Search over strain along [110] under uniaxial stress for the mean nearest-neighbour distance of SrB6 (Pm-3m)

For SrB6 (Pm-3m), the strain along [110] under uniaxial stress giving a mean nearest-neighbour distance of 1.8875 Å, within 0.0008 Å, was sought. The runs used vdW-DF-C09 in SIESTA. Runs were available for -2.4, -1.6, -0.8 and 0 %, and only for these.

Starting at 0 %, the calculation returned 1.8986 Å. -0.8 % was run next and gave 1.8932 Å. It lay on the side indicated by physics, since stretching a crystal usually moves its atoms apart and the value so far had been too high. The straight line through the last two points crossed the target at about -1.64 %. At -1.6 %, the nearest setting, the result was 1.8879 Å. With this the target of 1.8875 Å was met within the tolerance, and the search stopped.